Searching crystals that contain aluminium for a given maximum zone-centre phonon frequency without LO shift

This section looks for one among 12 crystals that contain aluminium with a maximum zone-centre phonon frequency without LO shift of 422 cm⁻¹, within 20 cm⁻¹. Candidates are calculated one at a time with PET-OMat-S in UPET.

The table below lists the volume per atom of each candidate. These values come from earlier calculations.

```
candidate	structure	volume per atom (Å³)
La2AlTlO6	P4/mmm	13.53
Ti2Al12WMo	P4/mmm	15.41
Ti4TaNb2Al9	Pmmm	16.39
ZnAlGa	R-3m	18.46
AlFeNiAg	F-43m	13.77
MnAl2FeSn2	P-4m2	17.22
Sc2AlGaN4	Pmmm	10.51
ScAl4BN6	P3m1	10.54
Al4CuIr5	P4/mmm	13.62
Al2Ga	CdI2 type	17.10
Al2Ni7Si2	P-6m2	11.85
Al5Ni3Cu2	P4/mmm	12.46
```

Earlier results for crystals that contain aluminium show that those with a larger volume per atom mostly have a lower maximum zone-centre phonon frequency without LO shift. This guides the choice.

AlFeNiAg is the first candidate. Its maximum zone-centre phonon frequency without LO shift is 264 cm⁻¹. Since this is too low, Al2Ni7Si2 is chosen next. Its volume per atom, 11.85 Å³, is smaller. It gives 426 cm⁻¹. This crystal fits. Two runs were made in all.